## A target ionisation energy for GaInAs2 (R3m) and the thickness of a film with (11-20) faces that yields it

At which thickness of a film with (11-20) faces does the ionisation energy of GaInAs2 (R3m) reach 4.968 eV, within 0.005 eV? We answer this with calculations using PBEsol in the unnamed plane-wave code. Settings in between cannot be run. The allowed settings are 6.2, 8.3, 10.4 and 12.5 Å.

The first run is at 6.2 Å. It gives 4.980 eV. The first run sits at one end of the available settings. Its value is too high. Settings on one side remain to be tried. Next comes 10.4 Å, with a result of 4.899 eV. The runs at 6.2 Å and 10.4 Å bracket the target. We try 8.3 Å, which lies between them. The result is 4.965 eV. The value lies within the tolerance. We stop after three runs.

The table below lists all runs described above, in the order in which they were made.

```
thickness (Å)  ionisation energy (eV)
6.2                             4.980
10.4                            4.899
8.3                             4.965
```